We searched 13 crystals that contain molybdenum for a formation energy of -0.59 eV/atom (within 0.02 eV/atom). The formation energy of each candidate was computed in turn with PBE+D3(BJ) in GPAW 26.7.0.

For guidance we list the known mean atomic mass of each candidate:

```
candidate	structure	mean atomic mass (u)
NbW2MoSe5S3	Pm	87
HfReWMoSe8	Pmm2	106
Re2Mo2TeSe5S2	P3m1	96
TaW2MoS8	P3m1	75
Mo4Se3S5	P3m1	65
TiWMoS6	Cm	58
NbWMo2Se8	Pmm2	92
TaMoAs2Cl2	P-6m2	83
NbPtMo2S8	P-6m2	61
W3MoSe8	Cmcm	107
Mo4Se7S	P3m1	81
W2Mo2Se3S5	Pm	80
Mo4Te3SeS4	Cm	81
```

Earlier results for crystals that contain molybdenum show that those with a higher mean atomic mass mostly have a higher formation energy, and we use this to guide the choice among them.

The search starts with W2Mo2Se3S5, which gives -0.85 eV/atom. The result falls short of the target, which points to a higher mean atomic mass. We therefore take HfReWMoSe8 (106 u) and obtain -0.59 eV/atom. This is close enough to -0.59 eV/atom to satisfy the tolerance, and we take this crystal as the result.